### Finding the thickness of a film with (001) faces that gives Al2CoNi (P2_1) a set work function

Search over thickness of a film with (001) faces for Al2CoNi (P2_1): the work function should come to 4.441 eV within 0.010 eV. Calculations: r2SCAN, the unnamed code. The available settings are 4.6, 9.1, 13.7 and 18.3 Å, and no runs can be made at other values.

Starting at 4.6 Å, the result is 4.229 eV. First run at an extreme setting: the value is too low. All remaining settings lie on one side of it. Next is 13.7 Å, with a result of 4.474 eV.

Runs at 4.6 Å and 13.7 Å enclose the target. The run at 9.1 Å in between gives 4.447 eV. This meets the target within the tolerance, and no further runs are needed.

Runs, in the order made:

| thickness (Å) | work function (eV) |
|---|---|
| 4.6 | 4.229 |
| 13.7 | 4.474 |
| 9.1 | 4.447 |